## Finding the biaxial strain in the (0001) plane that gives RbLaAsCl (R3m) a chosen volume per atom

We want to find the biaxial strain in the (0001) plane at which RbLaAsCl (R3m) has a volume per atom of 33.64 Å³, with a tolerance of 0.04 Å³. To do this, we run PBE+D3(BJ) calculations in CP2K at several settings. Keep in mind that the search is limited to the settings -1, -0.5, 0, +0.5 and +1 %, because runs can only be carried out at these.

Our first calculation is at 0 %. The result is 33.44 Å³. The result so far is too low. Since stretching a crystal usually gives it more volume, the next setting should lie on the side that corrects this, so we ran +0.5 %, which gave 33.63 Å³. That is close enough to the target of 33.64 Å³, and no further runs were needed. In total the search took two runs.